# Selecting among crystals that contain indium by minimum direct gap

Which of the 12 crystals that contain indium has a minimum direct gap of 0.574 eV? A result within 0.050 eV is accepted, and the minimum direct gap is obtained for each candidate separately from PBEsol+D3(BJ) calculations in GPAW. All structures used here had been relaxed beforehand, with r2SCAN.

For all candidates, the mean atomic mass is known in advance. The values are as follows.

| candidate | mean atomic mass (u) |
|---|---|
| Al2In6AsP7 (P3m1) | 65 |
| Al2Ga2InAs5 (Cm) | 68 |
| Al2In2Sb3As (Pmm2) | 90 |
| InP (wurtzite) | 73 |
| InSnPS6 (R3) | 51 |
| Al3GaIn2As3P3 (Cm) | 58 |
| InAlSb2 (P3m1) | 96 |
| Al2Ga2InSb5 (Cm) | 92 |
| Al2InP3 (P3m1) | 44 |
| AlInAg2Te4 (I-4) | 108 |
| In2Se3 (P6_1) | 93 |
| LiInSe2 (Pna2_1) | 70 |

For crystals that contain indium, earlier results indicate that the minimum direct gap is mostly smaller where the mean atomic mass is higher. This trend is used in choosing the next candidate.

The search is begun with Al2Ga2InAs5, for which 0.737 eV is obtained. This is too high, so a crystal with a higher mean atomic mass is taken next: InP, whose mean atomic mass is 73 u. It gives 0.555 eV. Since the target of 0.574 eV is met within the tolerance, this crystal is taken as the answer.